### Volume per atom of Ge2N2O (Cmc2_1) as a function of biaxial strain in the (001) plane

The question is what biaxial strain in the (001) plane brings the volume per atom of Ge2N2O (Cmc2_1) to 14.32 Å³, give or take 0.04 Å³. It is settled by PET-OMAD-S calculations in UPET 0.3.1. No setting other than 0, +1, +2 and +3 % can be run.

The search begins at 0 %, which gives 13.82 Å³. The value so far is too low. Since stretching a crystal usually gives it more volume, the next setting is +2 %, on the side this points to. It gives 14.30 Å³. That is within the tolerance, so the search ends here.